# Target strain normal to the plane for AlCuTe2 (I-42d): search over biaxial strain in the (001) plane

At which biaxial strain in the (001) plane does the strain normal to the plane of AlCuTe2 (I-42d) come to 1.519 %, within 0.300 %? Calculations with r2SCAN in VASP 6.6.1 are used to answer this. Runs can be performed at -3, -1.5, +1.5 and +3 %, and at no other setting.

Run 1 is made at −3 % and gives 3.316 %. It is known that a crystal that is stretched in a plane usually gets thinner across it. As the value was too high, the search moved to −1.5 %, and the result was 1.666 %. This is within the tolerance, and the search was stopped after two runs.